A value of the share of P replaced by As is sought for which AlIn3SbP3 (Amm2) has a lattice parameter a of 4.3009 Å, within 0.0050 Å. The lattice parameter a is calculated with LDA using SIESTA. No settings other than 0, 33.3, 66.7, 83.3 and 100 % are available for runs.

A first calculation is made at 33.3 %, with the result 4.2273 Å. This is too low. Since one run does not show which direction to take, a second run is made at 66.7 %, giving 4.2608 Å. The change was in the right direction but too small. A run further on, at 100 %, gives 4.2986 Å. The tolerance is met, and no further runs are needed. In all, three runs were made.